# Minimum direct gap across crystals of space group Cm

The question is which of 9 crystals of space group Cm has a minimum direct gap of 2.63 eV, within 0.03 eV. I calculated the minimum direct gap for one candidate at a time, with HSE06@PBE in GPAW. I took structures that had already been relaxed with rev-vdW-DF2. The candidates and their known mean atomic mass:

| candidate | mean atomic mass (u) |
|---|---|
| CdSnO2 | 66 |
| Ge4TeSeS2 | 70 |
| MgSn3O4 | 56 |
| As4Te3S3 | 78 |
| ZnSn7S8 | 72 |
| BaSn3O4 | 70 |
| CaSn3O4 | 58 |
| Mg2GePbO4 | 49 |
| SrSn3O4 | 63 |

The choice was guided by earlier results for crystals of space group Cm. In those, a higher mean atomic mass mostly came with a smaller minimum direct gap. CdSnO2 came first. Its minimum direct gap is 2.11 eV. The value is too low. Next came CaSn3O4, with a lower mean atomic mass of 58 u. That gives 1.71 eV. CaSn3O4 took the result further from the target. That shows the mean atomic mass is only a rough guide. Since the value is too low, we try Mg2GePbO4, whose mean atomic mass is lower at 49 u. The result is 2.62 eV. This is the one. The search among the crystals stops here.